# Workflow record: volume per atom of Al (fcc) controlled by pressure

For Al (fcc), the pressure was sought at which the volume per atom equalled 14.4 Å³ to within 0.2 Å³. The runs used PET-MAD-S 1.6 in UPET 0.3.1. Only the settings 0, 4, 8 and 16 GPa were available for the runs.

At 0 GPa, the first run gave 15.9 Å³. At this point the result was too high. It is known that pressure lowers the volume per atom. The search therefore moved to 4 GPa, which gave 15.3 Å³. A straight line through the last two runs reached the target at about 10.0 GPa. The nearest setting available was 8 GPa, which gave 14.7 Å³. The direction was right but the distance too short, so 16 GPa was tried next and gave 13.9 Å³. No available setting met the tolerance. Settings 8 GPa and 16 GPa were neighbours whose results bracketed the target of 14.4 Å³, yet both fell outside the tolerance. The closest result, 14.7 Å³, came from 8 GPa. Linear interpolation between them placed the target at about 11.0 GPa.

For reference, the runs described above are listed below in the order in which they were made.

| pressure (GPa) | volume per atom (Å³) |
|---|---|
| 0 | 15.9 |
| 4 | 15.3 |
| 8 | 14.7 |
| 16 | 13.9 |